Which strain along [0001] under uniaxial stress gives WMoTe2S2 (P-6m2) a density of 8.121 g/cm³, within 0.007 g/cm³? Each run is a PBE+D3(BJ) calculation in GPAW 26.7.0. The available settings are -1, -0.5, 0, +0.5 and +1 %, and no runs can be made at other values.

Starting at -0.5 %, the result is 8.195 g/cm³. Current value: too high. It is known that stretching a crystal usually lowers its density. This points to 0 % as the next setting, and it gives 8.159 g/cm³. Drawing a straight line through the last two results gives about +0.53 %. +0.5 % is the nearest setting and yields 8.123 g/cm³. This is within the tolerance, so the search ends.